**Selecting among antimony-doped crystals by substitution energy**

To find which of 12 antimony-doped crystals has a substitution energy of 4.5 eV within 0.2 eV, candidates are calculated singly with MACE-MPA-0 in MACE 0.3.16. For each candidate, the change in volume per atom is known from earlier calculations:

| candidate | crystal structure | defect | change in volume (%) |
|---|---|---|---|
| PdSe | P4_2/m | Sb-doped, cell of 32 atoms | 2.317 |
| Ge7Sn | Amm2 | Sb-doped, cell of 32 atoms | 0.192 |
| NbMoCN | P3m1 | Sb-doped, cell of 36 atoms | 1.374 |
| ZrSnSe2S2 | Cc | Sb-doped, cell of 24 atoms | 0.825 |
| MgRh2O4 | spinel | Sb-doped, cell of 28 atoms | 3.723 |
| Si2GeSn | P-4m2 | Sb-doped, +0.75% biaxial strain in the (001) plane, cell of 32 atoms | −0.097 |
| Hg2SeS | P3m1 | Sb-doped, cell of 32 atoms | 1.892 |
| PbO2 | Pbcn | Sb-doped, cell of 24 atoms | −1.479 |
| SiGeSnN4 | Pm | Sb-doped, cell of 28 atoms | −0.196 |
| Ga5BAs6 | Pmm2 | Sb-doped, cell of 24 atoms | 2.055 |
| MgZnSn2O6 | R3 | Sb-doped, cell of 40 atoms | 0.104 |
| SmMn2Si2 | I4/mmm | Sb-doped, cell of 25 atoms | 2.760 |

Earlier results for antimony-doped crystals show that those with a larger change in volume per atom mostly have a higher substitution energy. This trend guided the choice of candidates.

1. A first calculation for Sb-doped PdSe yields 0.3 eV.
2. Since the value is below the target, Sb-doped MgRh2O4 is chosen for its larger change in volume per atom of 3.723 %. Its result is 4.4 eV.

This crystal satisfies the target, and no further candidates are needed.